Progress report: biaxial strain in the (001) plane and the mean nearest-neighbour distance of ZrHfTeSeS2 (Pm)

For ZrHfTeSeS2 (Pm), I want to know at which biaxial strain in the (001) plane the mean nearest-neighbour distance equals 2.604 Å to within 0.001 Å. I run VASP 6.6.1 with PBE+D3(BJ) at a series of settings to find out. For this question I am limited to the settings -3.6, -2.4, -1.2 and 0 %, and I cannot place runs between them.

My first calculation was at 0 %. The result is 2.611 Å. The value so far was too high. Since stretching a crystal usually moves its atoms apart, I moved to -2.4 %, on the side this points to, and obtained 2.596 Å.

Drawing a straight line through the last two results, I estimate the target at roughly -1.1 %. I ran the closest available setting, -1.2 %, and got 2.604 Å. With that, the target of 2.604 Å is met within the tolerance, after three runs in total.